The task is to find the biaxial strain in the (100) plane that gives NbWO4 (Cmmm) a mean nearest-neighbour distance of 1.960 Å. The result may differ from the target by 0.002 Å. Each run uses PET-MAD-S 1.6 in UPET 0.3.1. We can run calculations at the following settings only: -2.4, -1.6, -0.8 and 0 %.

The first setting tried is 0 %. The calculation gives 1.988 Å. The last value was too high. It is known that stretching a crystal usually moves its atoms apart. We therefore try -1.6 %. With this setting the result is 1.966 Å. The last two runs define a straight line. That line meets the target at about -2.04 %. The next run is at the nearest available setting, -2.4 %, and gives 1.956 Å. Between -2.4 % and -1.6 % the result passes the target of 1.960 Å. Neither of these neighbouring settings lands within the tolerance. There is no further setting between them. The closest is -2.4 %, giving 1.956 Å. Linear interpolation places the target at about -2.08 %.